## Tuning the density of Mg2Cd3Ag3 (P-6m2) by strain along [1-100] under uniaxial stress

At which strain along [1-100] under uniaxial stress does the density of Mg2Cd3Ag3 (P-6m2) come to 7.84 g/cm³, within 0.01 g/cm³? I settle this with r2SCAN calculations in VASP. My calculations are restricted to the settings -1.6, -0.8, 0, +0.8 and +1.6 %, so I cannot evaluate any value in between.

My first calculation is at -0.8 %, with a result of 7.81 g/cm³. The last run left the value too low. Given that stretching a crystal usually lowers its density, the next setting should be -1.6 %. With it I get 7.84 g/cm³. That meets the target of 7.84 g/cm³ within the tolerance, and the search ends after two runs.